### A target surface energy among films with (010) faces that contain chlorine

Among 8 films with (010) faces that contain chlorine, which one has a surface energy of 0.28 J/m², within 0.01 J/m²? We calculate the surface energy one candidate at a time with PET-OMAD-S in UPET. From earlier calculations we already know the mean nearest-neighbour distance of each candidate, which is listed here:

```
candidate       crystal structure    film  mean nearest-neighbour distance (Å)
BaCSNCl(010)               P2_1/m   9.3 Å                                1.951
SrCl2(010)                   Pnnm  13.3 Å                                2.828
K4NaCl5(010)                 Immm   9.2 Å                                3.001
Os2P2NCl(010)                  Pc   5.6 Å                                2.027
Na2Ag3Cl5(010)               C2/m   7.9 Å                                2.570
PbCl2(010)                   Pnma   9.0 Å                                2.769
Cu2BrCl(010)               Pmc2_1  19.9 Å                                2.302
RbK2Cl3(010)                 Immm   6.4 Å                                3.106
```

We lean on earlier results for films with (010) faces that contain chlorine here, which show that those with a larger mean nearest-neighbour distance mostly have a lower surface energy.

The first candidate is Os2P2NCl(010), with a surface energy of 0.45 J/m².

We're above the target, so we pick Na2Ag3Cl5(010), whose mean nearest-neighbour distance of 2.570 Å is larger. That gives 0.28 J/m².

That settles it: this crystal is the one we were looking for.